Search for the strain along [0001] under uniaxial stress at which Mo2Te3Se (P3m1) reaches a target band gap

The target is a band gap of 1.085 eV for Mo2Te3Se (P3m1), with an accepted deviation of 0.009 eV. The required strain along [0001] under uniaxial stress is found from a series of HSE06@PBE calculations in GPAW. The geometries are those obtained from an earlier relaxation with rVV10. Calculations can be performed only at -2, -1, 0, +1 and +2 %.

The search is started at 0 %, where 1.008 eV is found. As the value falls short of the target and the direction of change is not yet known, a further run at +1 % is carried out. It yields 1.057 eV. A straight line through the last two runs reaches the target at about +1.6 %. The nearest available setting, +2 %, is used next and gives 1.104 eV. The search is closed without a setting that meets the tolerance. For +1 % and +2 %, neighbouring settings, the results enclose the target of 1.085 eV, but both miss it by more than allowed. +2 % gives the closer result, 1.104 eV. From a linear fit through the two results, about +1.6 % is estimated for the target.

A complete record of the runs is given in the following table, ordered as they were performed.

```
strain (%)  band gap (eV)
0                   1.008
1                   1.057
2                   1.104
```